At which strain along [110] under uniaxial stress does the volume per atom of MgAuSn (half-Heusler) come to 22.146 Å³, within 0.020 Å³? This is found out here by a series of calculations with PET-OMAD-S, carried out in UPET. Runs are restricted to a fixed set of settings, namely -1.2, 0, +1.2 and +2.4 %.

The search is started at 0 %, where 21.966 Å³ is obtained. The result obtained so far is too low. This can be corrected by using the fact that stretching a crystal usually gives it more volume. On that basis +2.4 % is chosen, giving 22.199 Å³.

Since the target falls between the values found at 0 % and +2.4 %, a setting between them is chosen next: +1.2 %. This gives 22.079 Å³. For the target of 22.146 Å³, the two neighbouring settings +1.2 % and +2.4 % bracket the value, but each misses it by more than the tolerance. The closest result is therefore taken: 22.199 Å³, obtained with +2.4 %. A linear estimate places the target at about +1.9 %.

All runs described above are listed in the table below, in the order in which they were made.

| strain (%) | volume per atom (Å³) |
|---|---|
| 0 | 21.966 |
| 2.4 | 22.199 |
| 1.2 | 22.079 |